Using revPBE+D3(BJ) in SIESTA, I look for the strain along a shortest lattice vector under uniaxial stress at which the ionisation energy of Bi3SbTe6 (single layer) equals 5.105 eV, within 0.006 eV. All calculations start from structures relaxed with another method, PBE. Keep in mind that the calculations cover just -2.4, -1.2, 0, +1.2 and +2.4 %. Values in between were not computed.

At 0 %, the first result is 5.068 eV. Too low, but from one point I do not know which way to move. A second run at +1.2 % gives 5.082 eV. The linear estimate from the last two runs is about +3.2 %. I use +2.4 %, the nearest available setting, which gives 5.107 eV. This meets the target of 5.105 eV within the tolerance, and the search stops.